**The minimum direct gap of BN (zinc blende) and the strain along [001] under uniaxial stress that delivers it**

Calculations with r2SCAN, run in the unnamed code, are used to find the strain along [001] under uniaxial stress that brings the minimum direct gap of BN (zinc blende) to 9.600 eV, allowing 0.020 eV either way. The choice is limited, as the calculations can be carried out only at 0, +1.2, +2.4 and +3.6 %.

The opening run is made at +2.4 % and returns 9.341 eV.

Too low, then. Since one result says nothing about the direction of change, a further run follows at +3.6 %, producing 9.225 eV.

A linear estimate from the last two runs points to roughly -0.3 %, so the next run is at 0 %, the nearest available, giving 9.587 eV.

Close enough to the target of 9.600 eV, that result ends the search.

The table below lists every calculation described above, in the order in which it was carried out.

| strain (%) | minimum direct gap (eV) |
|---|---|
| 2.4 | 9.341 |
| 3.6 | 9.225 |
| 0 | 9.587 |